Crystals that contain gold: a search on density

Question: which of 10 crystals that contain gold has a density of 6.1 g/cm³, within 0.3 g/cm³? We calculate the density one candidate at a time, using PBEsol in GPAW 26.7.0. The table below gives the known mean atomic mass of each candidate.

| candidate | structure | mean atomic mass (u) |
|---|---|---|
| Au3PS4 | Pmn2_1 | 93.8 |
| CuAu | CsCl type | 130.3 |
| Ag3Au | Cu3Au type | 130.1 |
| Nb3Au2TeS6 | P-62m | 82.7 |
| BaAuSi2Ge | I4mm | 92.6 |
| LuAu | CsCl type | 186.0 |
| Mg5Zn5AgAu | Pm | 62.8 |
| Ga4NiCu4Au | P4mm | 78.9 |
| AuSn2Bi | P-3m1 | 160.8 |
| Ga4In2Au3 | P-3m1 | 122.2 |

For crystals that contain gold, earlier results link mean atomic mass and density. A higher mean atomic mass usually means a higher density. The choice follows that link.

For Nb3Au2TeS6, the first candidate, we get 7.4 g/cm³. The result is above the target. The next candidate should have a lower mean atomic mass. We take Mg5Zn5AgAu, whose mean atomic mass is 62.8 u, and get 5.9 g/cm³. This is the crystal the search was after. It took two runs to find it.